### Finding the share of In replaced by Al that gives In3AsP2 (Cm) a chosen effective hole mass

Which share of In replaced by Al gives In3AsP2 (Cm) an effective hole mass of 0.271 mₑ, within 0.008 mₑ? We find out by calculation with PBE in VASP. Only the settings 33.3, 66.7, 83.3 and 100 % are open to us.

The first run, at 100 %, gives 0.304 mₑ. The search starts at the edge of the range of settings. That first value is already too high. So every remaining candidate lies on one side. Next comes 66.7 %. The result is 0.248 mₑ. Fitting a straight line to the last two runs gives about 80 %. So the next run is at 83.3 %. It gives 0.276 mₑ. The target is reached at 83.3 %, with 0.276 mₑ. This took three runs.

Below, each run appears once, in the order in which it was made.

| share replaced (%) | hole mass (mₑ) |
|---|---|
| 100 | 0.304 |
| 66.7 | 0.248 |
| 83.3 | 0.276 |